The task: among 11 crystals that contain selenium, find one with an effective hole mass of 0.36 mₑ, give or take 0.02 mₑ. Each candidate is calculated separately with PBE, using VASP 6.6.1.

From earlier calculations we already know the minimum direct gap of every candidate:

```
candidate           minimum direct gap (eV)
Zn3Cd5Se8 (Cm)                          0.6
Ba4TeSe3 (Pm-3m)                        1.9
Sc2Sn2Te4Se (Cm)                        0.9
Zn3SeS2 (Cm)                            1.6
VCu3Se2S2 (Cmm2)                        1.2
Mg3SnPb2Se6 (C2/m)                      0.7
ZnCd3Te2Se2 (Cmm2)                      0.5
LuAlSe3 (C2/m)                          1.4
MgPb3Se4 (R-3m)                         0.5
Hf2Pt2SeS7 (Cm)                         0.8
GaCuSeS (Cc)                            0.4
```

Earlier results for crystals that contain selenium show that those with a larger minimum direct gap mostly have a larger effective hole mass. We use this to guide the choice.

Starting with Ba4TeSe3, we get 0.45 mₑ. Too high a result points to a smaller minimum direct gap, and Zn3SeS2, at 1.6 eV, is calculated next, yielding 0.39 mₑ. Drawing a straight line through the last two points, we expect the target near a minimum direct gap of 1.4 eV. The closest candidate left is LuAlSe3, at 1.4 eV. Its result is 0.37 mₑ. That matches the target of 0.36 mₑ, so the search ends with this crystal.